Dependence of the density of HfTiS4 (P-3m1) on strain along [0001] under uniaxial stress

The strain along [0001] under uniaxial stress at which HfTiS4 (P-3m1) attains a density of 4.612 g/cm³, within 0.007 g/cm³, is sought through calculations with optB88-vdW in CP2K. Results are available solely for -1.2, 0, +1.2 and +2.4 %.

Run one, at 0 %, gives 4.709 g/cm³. It is known that stretching a crystal usually lowers its density. As the value obtained so far is too high, +1.2 % is chosen next and yields 4.662 g/cm³. By a straight line through the two latest runs, the target lies at about +2.5 %, so +2.4 % is next, giving 4.611 g/cm³. The target of 4.612 g/cm³ is thus met within the tolerance.